# Searching crystals that contain lithium for a wanted effective hole mass

Using mBJ in VASP, candidates among 9 crystals that contain lithium are calculated one by one until one has an effective hole mass within 0.06 mₑ of 2.11 mₑ. The crystal structures were relaxed beforehand with another method, PBE.

Known band gaps of the candidates, from earlier calculations, are listed below.

| candidate | structure | band gap (eV) |
|---|---|---|
| K2LiSb | Cmcm | 1.80 |
| LiGaO2 | Pna2_1 | 5.28 |
| Li4PbSe2I2 | P4/mmm | 1.45 |
| Li2AlGaGe2 | R3m | 0.49 |
| NaLiTe2 | P6_3/mmc | 0.49 |
| LiGaS2 | R3m | 2.49 |
| LiCuHgI4 | P222 | 0.97 |
| Li3PSe2S2 | P-42m | 2.66 |
| LiNbS3 | R3c | 1.09 |

To choose the next candidate, use the trend seen earlier for crystals that contain lithium: those with a larger band gap mostly have a larger effective hole mass. Candidate one, LiCuHgI4, has an effective hole mass of 1.80 mₑ. Below the target: a larger band gap is needed, and Li4PbSe2I2, at 1.45 eV, gives 1.11 mₑ. The result for Li4PbSe2I2 moved away from the target, against the rule of thumb, so band gap is not all that counts. The search continues. Since the value is too low, the search moves to a larger band gap. The choice is Li3PSe2S2 (2.66 eV), which gives 2.07 mₑ. Match found. The search is complete after three runs.